A target net spin moment per atom among films with (110) faces that contain rhodium

This search asks which of 11 films with (110) faces that contain rhodium reaches a net spin moment per atom of 0.892 μB, within 0.050 μB. We use PBEsol in VASP 6.6.1 and calculate one candidate at a time. The table below lists the mean nearest-neighbour distance for each candidate, taken from earlier calculations.

| candidate | crystal structure | film | mean nearest-neighbour distance (Å) |
|---|---|---|---|
| MnFeRh2(110) | – | 8 Å, Fe at the surface | 2.532 |
| TiFeRh2(110) | – | 8 Å, Ti at the surface | 2.572 |
| AlCo2Rh(110) | Pmmm | 4.2 Å | 2.454 |
| FePdRh2(110) | – | 8 Å, Fe at the surface | 2.569 |
| TiMnRh2(110) | – | 8 Å, Ti at the surface | 2.569 |
| Co4Rh(110) | I4/m | 7.9 Å | 2.385 |
| MnRh2Ge(110) | Heusler | 6.4 Å | 2.531 |
| V2RhIr(110) | – | 8 Å, Rh at the surface | 2.547 |
| FeRh(110) | CsCl type | 10.5 Å | 2.532 |
| MnRh2Re(110) | – | 8 Å, Re at the surface | 2.576 |
| Al2Fe3Rh5(110) | – | 10 Å, Al at the surface | 2.533 |

To choose among the candidates, we relied on a trend seen in earlier results for films with (110) faces that contain rhodium: a larger mean nearest-neighbour distance mostly goes with a smaller net spin moment per atom.

The calculation for FePdRh2(110), the first candidate, gives 1.092 μB.

That is too high. The next candidate should have a larger mean nearest-neighbour distance, so we choose MnRh2Re(110), with 2.576 Å, and obtain 0.705 μB.

That is too low. The next candidate should have a smaller mean nearest-neighbour distance, so we choose TiFeRh2(110), with 2.572 Å, and obtain 0.882 μB.

That matches the target of 0.892 μB, and so this crystal is the one sought. The search took three runs in total.